Search among 14 crystals of space group Cm that contain sulfur for one with a formation energy of −0.640 eV/atom, with a tolerance of 0.030 eV/atom. The formation energy of each candidate is calculated in turn, with r2SCAN+D3(BJ) in VASP 6.6.1. Earlier calculations already give the volume per atom of every candidate, listed below.

| candidate | volume per atom (Å³) |
|---|---|
| Ga3In3Se4S2 | 26.14 |
| Ga2In2Se3S | 26.14 |
| In4Te2SeS | 31.92 |
| ReWMo2S8 | 17.86 |
| ReWMoS6 | 17.85 |
| Hf2TiSe3S3 | 22.67 |
| As2Te2S | 26.91 |
| Ga4Se3S | 23.79 |
| AlGa2Tl3Se3S3 | 25.64 |
| BiSbS4 | 23.83 |
| Bi5SbTe2S7 | 27.88 |
| NbSbS4 | 21.88 |
| WMoSeS3 | 18.57 |
| ZrSnSe2S2 | 24.72 |

Among crystals of space group Cm that contain sulfur, a larger volume per atom has mostly gone with a higher formation energy in earlier results, so the choice is made with that in mind. For As2Te2S, the first candidate, the calculated formation energy is 0.002 eV/atom. Too high. Next is WMoSeS3, which has a smaller volume per atom (18.57 Å³), giving −0.935 eV/atom. The two most recent results, joined by a straight line, point to a volume per atom of roughly 21.20 Å³. NbSbS4, with 21.88 Å³, is the nearest remaining candidate, and its calculation gave −0.628 eV/atom. This is the crystal we were looking for, so the search stops here.